Search over strain along [010] under uniaxial stress for a target volume per atom of Al4AsP3 (Cm)

The aim is a volume per atom of 20.793 Å³ for Al4AsP3 (Cm), within 0.020 Å³, and the strain along [010] under uniaxial stress needed for it is determined by calculation (r2SCAN, VASP). For this question, results can be obtained at -3.6, -2.4, -1.2 and 0 % only.

A first run was made at −3.6 %, giving 20.642 Å³. The value obtained so far is too low. Since stretching a crystal usually gives it more volume, the next run is made with −2.4 %, which gives 20.782 Å³. The value is accepted, since it falls within the tolerance of the target. The search ends after two runs.